Among 12 crystals of space group P3m1, we searched for one with a density of 3.2 g/cm³ to within 0.1 g/cm³. Each candidate was calculated in turn with r2SCAN as implemented in VASP.

The mean atomic mass of each candidate is already known and is listed below.

```
candidate  mean atomic mass (u)
MgCdTe2                   97.98
Ga8Sb7P                   90.07
CsLiSO                    46.98
InBSb2                    92.29
BeSiN2                    16.28
NbGeSnC                   74.06
YAgTe2                   112.99
Ge2Pb                    117.49
Zr2HfSiC4                 54.63
ZnSnTeSe                  97.67
Si5GeSn2                  56.31
ZnHgTeSe                 118.14
```

For crystals of space group P3m1, earlier results indicate that the density is mostly higher where the mean atomic mass is higher. The choice of candidates follows this trend.

ZnSnTeSe was calculated first and gave a density of 4.9 g/cm³. To lower the result, the next candidate needed a lower mean atomic mass. Si5GeSn2, with 56.31 u, gave 3.9 g/cm³. A linear estimate from the last two results places the target near a mean atomic mass of 27.36 u. The closest remaining candidate is BeSiN2 (16.28 u), which gave 3.2 g/cm³. It is therefore the crystal that was looked for. The search required three runs.